NiCu5Sn2 (Amm2): density as controlled by biaxial strain in the (010) plane

The aim is to find the biaxial strain in the (010) plane at which NiCu5Sn2 (Amm2) has a density of 9.19 g/cm³ (tolerance 0.01 g/cm³). Calculations were run with PET-OMat-S in UPET 0.3.1. The available settings are limited to -3, -2, -1 and 0 %.

Starting at 0 %, the value obtained is 9.02 g/cm³.

It is known that stretching a crystal usually lowers its density. As the value at this point was too low, -1 % was chosen next and returned 9.10 g/cm³.

The last two runs, joined by a straight line, point to about -2.1 %. Taking the nearest available setting, -2 %, gives 9.15 g/cm³.

Drawing a straight line through the last two results puts the target near -2.8 %. At -3 %, the nearest setting available, the value is 9.19 g/cm³.

That lies close enough to 9.19 g/cm³, and the search stops after four runs.

Below is a complete list of the runs described in this section, in chronological order.

```
strain (%)  density (g/cm³)
0                      9.02
-1                     9.10
-2                     9.15
-3                     9.19
```